# Volume per atom of TaNbW2 (F-43m) as a function of pressure

At which pressure does the volume per atom of TaNbW2 (F-43m) come to 15.780 Å³, within 0.030 Å³? Calculations with PBEsol, performed in VASP, are used to answer this. Calculations are available only at the following settings: 0, 3, 6 and 12 GPa.

At 3 GPa, the initial run gives 16.281 Å³. With the result too high, the next setting is chosen on the side indicated by physics: pressure lowers the volume per atom. The run at 6 GPa returns 16.107 Å³. A linear estimate from the last two runs places the target near 11.6 GPa. The run is therefore made at 12 GPa, the closest available setting, and gives 15.781 Å³. This meets the target: at 12 GPa, the value is 15.781 Å³. In total, three runs were required.